## Biaxial strain in the (0001) plane needed for a given maximum zone-centre phonon frequency without LO shift in MgI2 (R-3m)

This entry records a search for the biaxial strain in the (0001) plane at which MgI2 (R-3m) attains a maximum zone-centre phonon frequency without LO shift of 272.30 cm⁻¹ to within 2.00 cm⁻¹, using PET-OMat-S+D3(BJ) in UPET 0.3.1. For this question the available runs cover -1.5, 0, +1.5 and +3 % only.

The opening run is made at 0 % and comes out at 268.11 cm⁻¹. This is too low, and since a single run does not show which way to go, a second one is made at −1.5 %, giving 279.84 cm⁻¹. Although −1.5 % and 0 % are adjacent settings whose results enclose the target of 272.30 cm⁻¹, neither falls within the tolerance, so the search finds no match. Of the two, 0 % comes closest at 268.11 cm⁻¹. A linear interpolation between them suggests the target would be reached near −0.5 %.